## Screening films with (100) faces by ionisation energy

We search 12 films with (100) faces for one with an ionisation energy of 5.0 eV, within 0.1 eV. Each candidate is calculated in turn with r2SCAN in VASP. We took the structures as relaxed with PBE and did not relax them again. The table below lists the band gap of each candidate, taken from earlier calculations.

```
candidate	crystal structure	film	band gap (eV)
Zr2SiSnO8(100)	I-4m2	10.2 Å	3.068
SnPbSe2(100)	P4/nmm	8.7 Å	1.010
RuTeSe(100)	Pmn2_1	9.8 Å	0.196
Li3PS4(100)	I-42m	14.0 Å	2.317
AgInTe2(100)	P-42_1m	14.7 Å	1.121
SrCdGeTe4(100)	–	13 Å, Te at the surface	0.846
In2SeS(100)	Pmn2_1	8.2 Å	1.660
In5As4P(100)	I-4m2	6.5 Å	0.778
Al2CO(100)	Ima2	7.9 Å	0.660
Al2SeS(100)	Pmn2_1	11.2 Å	1.482
ZrHfTi2O8(100)	I-4m2	3.4 Å	3.702
Hf2SeO3(100)	–	10 Å, Se at the surface	1.241
```

Among films with (100) faces, a larger band gap has in earlier results mostly gone with a higher ionisation energy, and we use this to pick the next candidate. The search begins with In5As4P(100). Its calculated ionisation energy is 5.2 eV. The result is above the target. Next is Al2CO(100), with a smaller band gap of 0.660 eV, which gives 5.0 eV. This crystal is the one we were looking for.